The question addressed is which biaxial strain in the (001) plane brings the mean nearest-neighbour distance of TiAl8Co4NiPt2 (Imm2) to 2.4990 Å, within 0.0020 Å. Answers are obtained from PBE calculations carried out in VASP 6.6.1. Within this study, a crystal can be evaluated at 0, +1, +2 and +3 % only.

The first run, at +1 %, gives 2.5041 Å.

So far the value is too high. It is known that stretching a crystal usually moves its atoms apart. The search therefore moves to 0 %, and the result is 2.4960 Å.

The search ends without a setting that satisfies the tolerance. Between the neighbouring settings 0 % and +1 % the result passes the target of 2.4990 Å, but neither is close enough. The best available is 0 %, at 2.4960 Å. Linear interpolation places the target at about +0.4 %.